Task: determine the biaxial strain in the (010) plane for which the band gap of ScAl4InN6 (Cm) equals 2.84 eV to within 0.01 eV, using PBEsol calculations in VASP. Only -1.5, -0.75, 0, +0.75 and +1.5 % may be used as settings for the runs.

Starting at −1.5 %, the calculation gives 2.87 eV. The first run, at the outermost setting, gave a value that is too high. With that, the search can only move in one direction. Next comes −0.75 %, with a result of 2.86 eV. Linearly, the target would lie at about +0.75 %. The closest setting available is +0.75 %. It gives 2.81 eV. A straight line through the two latest results meets the target near −0.15 %, so the next run is at 0 %: 2.84 eV. That is close enough to the target, so we stop here.

All the runs mentioned so far are given in the table below, in the order of calculation.

```
strain (%)  band gap (eV)
−1.5                 2.87
−0.75                2.86
0.75                 2.81
0                    2.84
```